Which of these 15 crystals of two elements has a minimum direct gap of 3.329 eV, to within 0.200 eV? To find out, we calculate the minimum direct gap for one candidate at a time, using HSEsol in VASP. Before these calculations, the crystal structures had been relaxed with r2SCAN. The following table gives the mean atomic mass of each candidate. These values are known before the search begins.

\begin{tabular}{lrr}
\hline
candidate & structure & mean atomic mass (u) \\
\hline
SiGe & Pmm2 & 50.4 \\
CdS & wurtzite & 72.2 \\
BaO & rock salt & 76.7 \\
MgTe & NiAs type & 76.0 \\
SrO2 & Cmcm & 39.9 \\
Ag2Te & Cmcm & 114.4 \\
K2S & antifluorite & 36.8 \\
CdSe & NiAs type & 95.7 \\
SiO2 & Fd-3m & 20.0 \\
RuSi & P2\_13 & 64.6 \\
HfO2 & rutile & 70.2 \\
Ga2O3 & C2/m & 37.5 \\
SiGe3 & P-6m2 & 61.5 \\
ZnO & rock salt & 40.7 \\
IrAs3 & Im-3 & 104.2 \\
\hline
\end{tabular}

When we choose among the candidates, a pattern from earlier results helps. In crystals of two elements, those with a higher mean atomic mass mostly have a smaller minimum direct gap. To begin, we calculate SiO2 and obtain a minimum direct gap of 7.250 eV. The result is above the target. Moving to a higher mean atomic mass leads to CdS, whose mean atomic mass is 72.2 u. The calculation gives 2.061 eV. If we draw a straight line through the last two results, it reaches the target at a mean atomic mass of roughly 59.4 u. The closest remaining candidate is SiGe3 (61.5 u), which gives 0.918 eV. The result for SiGe3 moved away from the target, against the rule of thumb. So the mean atomic mass is not all that matters here. We continue the search. Since the value is too low, a crystal with a lower mean atomic mass is chosen next. This is K2S, with 36.8 u, and it gives 3.415 eV. That is within the tolerance, which means we have found the crystal we wanted.